This brief seeks the biaxial strain in the (001) plane that brings the in-plane stress of NbW2MoSi6Ge2 (Pm) to 4.82 GPa within 0.90 GPa, using PBEsol in VASP. The choice of setting is confined to -2, -1, +1 and +2 %.

A first run at -1 % yields -4.78 GPa.

The value so far is too low. Since more stretching needs more tensile stress, the next setting is +2 %, which gives 8.47 GPa.

A straight line through the last two runs reaches the target at about +1.2 %. The nearest available setting is +1 %, which gives 4.42 GPa.

That is close enough to 4.82 GPa, and the search finishes here.